### Which biaxial strain in the (0001) plane gives the wanted minimum direct gap for WMoSe2S2 (P3m1)

The minimum direct gap of WMoSe2S2 (P3m1) should come to 1.549 eV, within 0.030 eV. The question is which biaxial strain in the (0001) plane achieves this. Runs with HSE06@PBE in GPAW are used to find out. The crystal structures were relaxed beforehand with PBE+D3(BJ). The search is limited to -2, -1, 0, +1 and +2 %. Runs cannot be made at any other setting.

The opening run uses 0 %. It yields 1.672 eV.

That is too high. The direction is not yet known. A second run goes at -1 %. It gives 1.803 eV.

The last two runs suggest, on a straight line, a setting of about +0.9 %. The nearest available one is +1 %. At +1 %, the value is 1.549 eV.

This lies within the tolerance. The search took three runs.